## Finding the share of O replaced by N that gives AlGa3O6 (Cm) the wanted lattice parameter c

We searched for the share of O replaced by N that brings the lattice parameter c of AlGa3O6 (Cm) to 5.849 Å within 0.006 Å, calculating each setting with PET-OMat-S in UPET 0.3.1. Calculations are available only at 0, 4.17, 8.33 and 16.67 %, so the answer is limited to these settings.

Starting at 4.17 %, we obtain 5.860 Å. Since the value is too high and one run cannot tell which way to go, we checked 8.33 % as well and found 5.874 Å. From a straight line through the two latest points, the target should lie at about 0.9 %. The closest setting, 0 %, gives 5.831 Å. None of the available settings gives a result within the tolerance of the target. The target, 5.849 Å, sits between the results at the adjacent settings 0 % and 4.17 %. The closer one is 4.17 %, at 5.860 Å, and linear interpolation places the target at roughly 2.6 %.